Search over biaxial strain in the (100) plane for a target volume per atom in LiMgN (Pnma)

The search described below seeks the biaxial strain in the (100) plane at which LiMgN (Pnma) has a volume per atom of 9.79 Å³, within 0.03 Å³, with every run done with PET-MAD-S 1.6 in UPET. Runs are available at -4.5, -3, -1.5 and 0 % and at no other settings, which means the setting in question can only be one of these.

At 0 %, the first value obtained is 10.25 Å³.

It is known that stretching a crystal usually gives it more volume. With the current value too high, this pointed the search toward -1.5 %, and the run there gave 10.01 Å³.

Drawing a straight line through the two most recent points puts the target at roughly -2.9 %, and the run at -3 %, the nearest available setting, yields 9.78 Å³.

Since the value is within the tolerance, the search ends at this run, having used three runs in total.